Search among crystals of four elements for a target bulk modulus

Target: bulk modulus of 55.46 GPa, tolerance 5.00 GPa. Candidates: 14 crystals of four elements. Method: MACE-MPA-0. Program: MACE 0.3.16. Calculations are made one candidate at a time.

Values of volume per atom for all candidates are available from earlier calculations and are given in the table.

| candidate | structure | volume per atom (Å³) |
|---|---|---|
| Mg2Zn5CdO8 | P1 | 12.84 |
| ZnSnTeC | R3m | 21.57 |
| Zr4NiPt3Ge4 | R3m | 19.19 |
| MgGeSbAs | Ama2 | 28.98 |
| ScIn3Cu4O8 | P2/m | 14.09 |
| BaCaHf2O6 | P4/mmm | 14.33 |
| TaAlCoRu | P4mm | 13.99 |
| AlGa4P2N3 | R3m | 14.69 |
| Sr2CuTeO6 | Fm-3m | 13.01 |
| BaSrHf2O6 | Cmmm | 14.49 |
| NbFeCo3Cu3 | P-4m2 | 12.17 |
| Li2ReMoO6 | R-3 | 11.00 |
| Mg2ZnCdTe4 | R3m | 33.85 |
| AuPdSn6Bi2 | C2 | 26.60 |

The choice is guided by earlier results for crystals of four elements: in these, the bulk modulus is mostly lower where the volume per atom is larger. For Mg2ZnCdTe4, the first crystal calculated, the bulk modulus comes out as 36.61 GPa. To raise the result, MgGeSbAs is chosen, whose volume per atom is smaller (28.98 Å³). Its value is 43.32 GPa. A straight line through the last two results puts the target at a volume per atom of about 20.17 Å³. Of the remaining candidates, Zr4NiPt3Ge4 (19.19 Å³) comes nearest. It gives 163.59 GPa. Joining the last two results by a straight line gives a volume per atom of about 27.99 Å³ for the target. The closest candidate left is AuPdSn6Bi2, at 26.60 Å³, which yields 48.35 GPa. The value is too low. ZnSnTeC, with its smaller volume per atom of 21.57 Å³, is calculated next and yields 56.98 GPa. The result agrees with the target of 55.46 GPa within the tolerance. This crystal is therefore the one sought, found after five runs.